Target: a mean nearest-neighbour distance of 1.887 Å ± 0.001 Å for ZrTi3O8 (Cm). Setting varied: biaxial strain in the (100) plane. Method: rigid-ion Morse, run in LAMMPS. Runs are possible only at the following settings: 0, +0.8, +1.6 and +2.4 %.

A first run at +2.4 % yields 1.896 Å. The result so far is too high. As stretching a crystal usually moves its atoms apart, the search moves to +1.6 %, which yields 1.894 Å. Since the last step fell short, the search goes on to +0.8 %, which gives 1.891 Å. A linear estimate from the last two runs gives about -0.27 %. The next run uses the nearest setting, 0 %, and gives 1.887 Å. The result is close enough to 1.887 Å, and the search is complete after four runs.